The target is a density of 2.081 g/cm³ ± 0.300 g/cm³. Among 12 crystals of space group Pm-3m, candidates are calculated one by one using PET-OMAD-S (UPET 0.3.1).

Prior values of mean atomic mass for every candidate are given in the table below.

```
candidate	mean atomic mass (u)
Cd8CuPt3	129
Na3LiCl4	27
Mg8Ge3Pb	52
HfNb3CN3	64
Y4Se3S	78
La4Sb3As	124
Na8SeS3	30
Mg8GeSn3	52
Ca3ZnO4	31
Y4AsP3	65
ZrW3N4	87
Sc4S3N	36
```

The selection is guided by earlier results for crystals of space group Pm-3m: in these, mean atomic mass and density mostly increase together. Initial candidate: Ca3ZnO4, with 4.099 g/cm³. The next candidate, Na3LiCl4, has a lower mean atomic mass of 27 u, chosen because the last result was too high. Its result is 2.173 g/cm³. With this result, the crystal matching the target of 2.081 g/cm³ is found.